### Choice of the share of As replaced by P for a prescribed density of AlInBiAs (R3m)

At which share of As replaced by P does AlInBiAs (R3m) attain a density of 5.565 g/cm³ (tolerance 0.020 g/cm³)? This is addressed with r2SCAN+rVV10 calculations performed in the unnamed plane-wave code. Calculations are available only at the following settings: 0, 33.3, 66.7 and 100 %.

The first setting, 66.7 %, yields 5.697 g/cm³. The value exceeds the target, and the direction of change is not yet known. A run at 33.3 % gives 5.811 g/cm³. The last step moved away from the target. The next run, on the other side, at 100 %, gives 5.578 g/cm³. This lies within the tolerance, and the search ends.

For reference, the full set of runs is tabulated below in order of execution.

| share replaced (%) | density (g/cm³) |
|---|---|
| 66.7 | 5.697 |
| 33.3 | 5.811 |
| 100 | 5.578 |